Calculations with PBE in SIESTA 5.4.2 tell us at which pressure the volume per atom of CoNiIrSi6 (I4mm) equals 13.17 Å³ within 0.04 Å³. Only the settings 0, 3, 6 and 12 GPa are available for a run, and the search stays within them.

The first run, at 0 GPa, gives 14.07 Å³. At this point the value is too high. The next run uses 6 GPa, because pressure lowers the volume per atom, and it gives 13.59 Å³.

A linear estimate from the last two runs puts the target near 11.2 GPa. We run the nearest available setting, 12 GPa, and obtain 13.18 Å³. With this value inside the tolerance, no further run is needed.